**The Young's modulus of crystals of the Cu3Au type: locating a target value**

Calculations with EAM in LAMMPS are used to search 17 crystals of the Cu3Au type for one with a Young's modulus of 140 GPa, within 5 GPa. Only one candidate is calculated at a time. For each candidate, the volume per atom has been calculated previously. These values are collected in the table.

```
candidate  volume per atom (Å³)
Ni3Pd                     12.02
Ti3Ag                     17.99
AgPd3                     15.17
TiPt3                     15.49
AlPb3                     27.37
FeAu3                     15.51
Co3Pd                     12.27
Cu3Au                     13.18
Al3Pb                     21.54
MgZr3                     22.52
ZrNi3                     12.82
NiCu3                     11.61
FeCo3                     11.26
PdPt3                     14.91
Fe3Pt                     11.93
Fe3Pd                     12.68
AlAu3                     16.96
```

The selection is guided by earlier results for crystals of the Cu3Au type, in which a larger volume per atom mostly accompanies a lower Young's modulus. AlPb3 is calculated first. The result is 38 GPa. A value below the target calls for a crystal with a smaller volume per atom. The choice falls on AlAu3 (16.96 Å³), which yields 74 GPa. As the result is too low, FeCo3 is taken next, its volume per atom of 11.26 Å³ being smaller. The calculation gives 137 GPa. The search is concluded here, as this crystal gives the required value.